At which pressure does ZnCu (CsCl type) have a bulk modulus of 187.15 GPa, to within 2.00 GPa? Calculations with PBEsol in Quantum ESPRESSO 7.5 are used to answer this. Runs are possible only at the following settings: 0, 2.5, 5 and 10 GPa.

The search begins at 0 GPa, which gives 142.06 GPa. Too low at the extreme setting means the remaining settings are all on one side. The next run uses 5 GPa and returns 165.50 GPa.

Next, 10 GPa is chosen as the setting nearest to 9.6 GPa, where a straight line through the last two runs meets the target. It gives 188.27 GPa. Here the result falls within the tolerance around the target 187.15 GPa, and the search ends.